Finding the strain along [110] under uniaxial stress that gives BaNaZrBiO6 (P4/nmm) a chosen volume per atom

I tried to determine the strain along [110] under uniaxial stress at which BaNaZrBiO6 (P4/nmm) reaches a volume per atom of 14.37 Å³, allowing a deviation of 0.01 Å³. All runs were done with r2SCAN in VASP. I could only run the calculations at -1.5, -1, -0.5 and 0 %.

I began with a run at -1 %, which gave 14.41 Å³. The value so far was too high. Since stretching a crystal usually gives it more volume, I moved to -1.5 %, which gave 14.36 Å³. So the answer is -1.5 %, where the value is 14.36 Å³. This took two runs.